Selecting from crystals that contain silicon by minimum direct gap

The aim is to find, among 10 crystals that contain silicon, one with a minimum direct gap of 4.6 eV (tolerance 0.2 eV). Each candidate is calculated in turn with PBE0@PBE in GPAW. These calculations use structures relaxed with PBEsol. The known mean atomic mass of each candidate:

```
candidate	mean atomic mass (u)
Ga2In2SiO8 (C2/m)	40.4
Ge2SiN4 (R3m)	32.8
SiSn (zinc blende)	73.4
Al2SiGeO7 (Cm)	24.2
SiGe (R-3m)	50.4
Si3GeO8 (P2/m)	23.7
ZrSi2SnO8 (P3m1)	32.8
SiGeSn2O8 (C2)	38.8
ZnSiN2 (Pna2_1)	30.4
SiGe5N8 (R-3m)	35.9
```

The choice is guided by earlier results for crystals that contain silicon: where the mean atomic mass is higher, the minimum direct gap is mostly smaller.

First up is Al2SiGeO7: 6.4 eV. Above the target, hence Ga2In2SiO8 next, whose mean atomic mass of 40.4 u is higher. Result: 4.3 eV. By a straight line through the last two results, the target lies at a mean atomic mass of about 38.1 u. The closest remaining crystal, SiGeSn2O8 (38.8 u), gives 5.2 eV. The search ends without a match. The results so far and the search rule put the wanted mean atomic mass between 38.8 u and 40.4 u, and no untried candidate falls in that range. The closest result was that of Ga2In2SiO8, at 4.3 eV.